**Finding the biaxial strain in the (001) plane that gives Cu2SnS3 (Cc) a wanted density**

Here we search for the biaxial strain in the (001) plane that gives Cu2SnS3 (Cc) a density of 4.549 g/cm³, within 0.008 g/cm³, using PW91 in SIESTA. Only the settings -3, -2, -1 and 0 % are available for runs.

The first run, at -3 %, gives 4.713 g/cm³. So far the result is too high. We know that stretching a crystal usually lowers its density, so we move to -1 % and get 4.602 g/cm³. A straight line through the last two runs reaches the target at about 0.0 %. The nearest available setting is 0 %, which gives 4.546 g/cm³. That is close enough to 4.549 g/cm³, so we stop.